## Si7SnC8 (P3m1): finding the biaxial strain in the (0001) plane that gives a chosen band gap

The question is which biaxial strain in the (0001) plane gives Si7SnC8 (P3m1) a band gap of 1.756 eV, to within 0.020 eV. I answered it with HSE06@PBE calculations in GPAW 26.7.0. All structures had been relaxed with r2SCAN before these runs. Runs are only available at -1.6, -0.8, 0, +0.8 and +1.6 %.

Starting at +1.6 %: 1.986 eV.
The value from the first run, at the edge of the available settings, is too high. That leaves one direction only, and +0.8 % gives 1.884 eV.
The last two runs, joined by a straight line, put the target near −0.20 %. The closest available, 0 %, gives 1.770 eV.
This is within the tolerance, and the search is done.